Using VASP with PBE, I searched for the strain along [001] under uniaxial stress at which the mean nearest-neighbour distance of Zr3HfO8 (P-4m2) comes to 2.0620 Å, within 0.0007 Å. For this check, the available settings are 0, +1.2, +2.4 and +3.6 %, so the answer has to come from one of those.

Starting at 0 % gives 2.0756 Å.
First run: an extreme setting, and the value is too high. There is nothing further out in that direction, so the search moves the other way. +2.4 % gives 2.0665 Å.
Drawing a straight line through the last two results puts the target near +3.6 %. I ran the nearest setting, +3.6 %, and got 2.0623 Å.
That meets the target of 2.0620 Å within the tolerance. The search is finished.